### Finding the biaxial strain in the (110) plane that gives Fe2CoAu (P4/mmm) a set density of states near the Fermi level

We want the biaxial strain in the (110) plane at which the density of states near the Fermi level of Fe2CoAu (P4/mmm) reaches 0.88 states/eV per atom, within 0.01 states/eV per atom. PBE calculations in FLEUR answer this. We can run the calculation only at -4.5, -3, -1.5 and 0 %.

Run one uses -4.5 % and yields 0.85 states/eV per atom. With the first run placed at the extreme end of the range and its result too low, the search could only move in one direction. -1.5 % was therefore tried next, giving 0.92 states/eV per atom. Fit a straight line to the last two points. It predicts the target at about -3.2 %. At -3 %, the nearest setting, we obtain 0.88 states/eV per atom. We are within the tolerance now, and the search stops after three runs.